We search for the share of V replaced by W that brings the lattice parameter a of V (bcc) to 3.1962 Å, allowing 0.0090 Å, using PW91 in SIESTA. Runs are possible only at 0, 25, 50, 75 and 100 %, so the answer is limited to these settings.

The first run, at 0 %, gives 3.0041 Å.
Run one was made at the edge of the available settings. Its value was too low, which leaves settings on one side only. Setting 50 % comes next and gives 3.0884 Å.
The last step went the right way but not far enough, so we continue to 100 %. It gives 3.1907 Å.
The result is close enough to 3.1962 Å, and no further runs are needed.